Here I looked for the strain along [001] under uniaxial stress that gives Ba2HfTaO6 (P4/mmm) a density of 8.56 g/cm³, allowing a deviation of 0.01 g/cm³. All runs used PBE in VASP. Since the calculations can only be done at -3.6, -2.4, -1.2 and 0 %, the question really comes down to which of these settings gets closest.

At 0 %, the starting point, the result is 8.44 g/cm³.

The current result is too low, and stretching a crystal usually lowers its density. Putting those two together, the next setting to try was -1.2 %. It gave 8.50 g/cm³.

Drawing a straight line through the last two results puts the target at roughly -2.4 %. The closest setting I could use is -2.4 %, and it gives 8.56 g/cm³.

Since this is within the tolerance, the search is finished, with three runs in total.